# Search over biaxial strain in the (001) plane for a chosen volume per atom of IrO2 (rutile)

For IrO2 (rutile), the biaxial strain in the (001) plane giving a volume per atom of 10.835 Å³, to within 0.030 Å³, was sought through a series of calculations with PBEsol in the unnamed code. The available settings were limited to -2.4, -1.2, 0, +1.2 and +2.4 %, and no runs were made at other values.

Starting at 0 %, the calculation returned 10.509 Å³. +1.2 % was tried next and gave 10.679 Å³. It had been chosen because the value was too low and because stretching a crystal usually gives it more volume. The straight line through the two most recent results crossed the target near +2.3 %. At +2.4 %, the nearest available setting, the result was 10.845 Å³. The target of 10.835 Å³ was thereby met within the tolerance, and the search ended after three runs.